**Finding the biaxial strain in the (001) plane that gives LaYAl2O6 (I-42m) a chosen mean nearest-neighbour distance**

We want to find the biaxial strain in the (001) plane at which LaYAl2O6 (I-42m) has a mean nearest-neighbour distance of 2.019 Å, give or take 0.001 Å. To find it, we run PBE calculations in VASP. The available settings are limited to -3, -1.5, 0, +1.5 and +3 %.

We start at 0 % and get 2.012 Å.

Our current value is too low, and stretching a crystal usually moves its atoms apart. The search therefore moves to +3 %, which gives 2.019 Å.

This is close enough to the target, and no further runs are needed.